Goal: a maximum zone-centre vibration frequency of 229.9 cm⁻¹ (within 6.0 cm⁻¹) for PtS2 (single layer), reached by changing the share of S replaced by Se. Calculations were done with PBE in CP2K. Only the settings 0, 25, 50, 75 and 100 % were available for the runs.

We started at 25 %, which gave 333.4 cm⁻¹.

Because the value was too high and one run gave no direction, we made a second run at 50 %. It came out at 328.6 cm⁻¹.

This moved toward the target without reaching it, so we continued to 100 %. The result was 225.8 cm⁻¹.

With that, the target was met and the search was closed.

Exactly 229.9 cm⁻¹ would lie at about 98.0 %, interpolated between the runs.

The following table lists the runs in the order in which they were done.

```
share replaced (%)  max. vibration at Γ (cm⁻¹)
25                                       333.4
50                                       328.6
100                                      225.8
```